This search looks for the biaxial strain in the (100) plane giving Sr2HfRuO6 (C2/m) a strain normal to the plane of -0.7 %, with a tolerance of 0.1 %. Each run is an r2SCAN calculation in VASP 6.6.1. Worth bearing in mind that runs are limited to -2, -1, +1 and +2 %.

Starting at -2 %, the result is 1.2 %. Current result too high. Physically, a crystal that is stretched in a plane usually gets thinner across it. That points towards +1 %, which returns -0.7 %. This meets the target of -0.7 % to within the tolerance, and the search ends.